**Finding the biaxial strain in the (100) plane that gives Co2CuGe2 (Pmma) the in-plane stress we want**

This example shows how to search for the biaxial strain in the (100) plane that brings the in-plane stress of Co2CuGe2 (Pmma) to -2.71 GPa, within 0.50 GPa. Each run is a MACE-MPA-0 calculation in MACE. Only the following settings are available for the runs: -1.6, -0.8, +0.8 and +1.6 %.

The first run, at +0.8 %, gives 2.39 GPa. So far the value is too high. Since more stretching needs more tensile stress, the next setting to try is -1.6 %, which gives -5.09 GPa.

Fitting a straight line to the last two runs puts the target at about -0.84 %. Running at the nearest available setting, -0.8 %, we obtain -2.50 GPa. That meets the target: at -0.8 % the value is -2.50 GPa.